Which of 10 crystals of space group Cm that contain tellurium has a minimum direct gap of 0.522 eV, within 0.090 eV? We calculate the minimum direct gap with r2SCAN in VASP 6.6.1, one candidate at a time. From earlier calculations we already know the formation energy of every candidate. Here they are:

| candidate | formation energy (eV/atom) |
|---|---|
| Zn4Cd2Te3S3 | −0.67 |
| ZnCd6Te6Se | −0.58 |
| Ge3Sn2Te4Se | −0.14 |
| Mg4TeSe2S | −1.39 |
| Cd2TeSe | −0.64 |
| Bi3AsTe5Se | −0.21 |
| Mg4TeSeS2 | −1.42 |
| Be5HgTe6 | −0.39 |
| Hf2Sn2TeS7 | −1.01 |
| MgZnCd2Te4 | −0.67 |

Earlier results tell us something useful here: among crystals of space group Cm that contain tellurium, the minimum direct gap is mostly smaller when the formation energy is higher. The choice of candidates follows this trend.

We start with Be5HgTe6. Its minimum direct gap is 2.208 eV. That is too high, so the next candidate should have a higher formation energy: Ge3Sn2Te4Se, with −0.14 eV/atom. It gives 0.317 eV. Drawing a straight line through the last two points, we expect the target at a formation energy of about −0.17 eV/atom. We pick Bi3AsTe5Se, whose formation energy of −0.21 eV/atom is nearest, and get 0.749 eV. The search ends here without a hit. The rule that guided it, combined with what we computed, points to a formation energy somewhere from −0.21 eV/atom to −0.14 eV/atom. There is no untried candidate in that interval, so we stop. For the record, the closest result was the one for Ge3Sn2Te4Se, at 0.317 eV.